# Looking for the biaxial strain in the (0001) plane that gives CaCd2P2 (P-3m1) the wanted density

Task: tune the biaxial strain in the (0001) plane until CaCd2P2 (P-3m1) has a density of 5.10 g/cm³, within 0.01 g/cm³. All runs are LDA in Quantum ESPRESSO 7.5. The available settings are limited to -2, -1, 0, +1 and +2 %, and the answer must be sought among these.

Starting point 0 %, result 5.19 g/cm³.

+1 % is the next setting to try, since the current value is too high and stretching a crystal usually lowers its density. It comes out at 5.12 g/cm³.

Right direction, not far enough yet. Next is +2 %: 5.06 g/cm³.

No setting hits the target. +1 % and +2 % are neighbours and their results bracket 5.10 g/cm³, yet both miss the tolerance. Best of the two is +1 % with 5.12 g/cm³. Interpolating linearly, the target would be reached at about +1.3 %.